## The pressure at which Ag (fcc) reaches the wanted density

The aim was a density of 11.02 g/cm³ for Ag (fcc), within 0.03 g/cm³, by adjusting the pressure. All runs were PBEsol calculations in VASP. We can run at 0, 1.5, 3, 4.5 and 6 GPa, but not at anything in between or beyond those.

To begin with I did a run at 6 GPa and got 11.27 g/cm³. Because pressure raises the density, a value that is too high tells you which side of the range to search. I therefore went to 3 GPa and got 11.03 g/cm³. That falls within the tolerance, so no further runs were needed.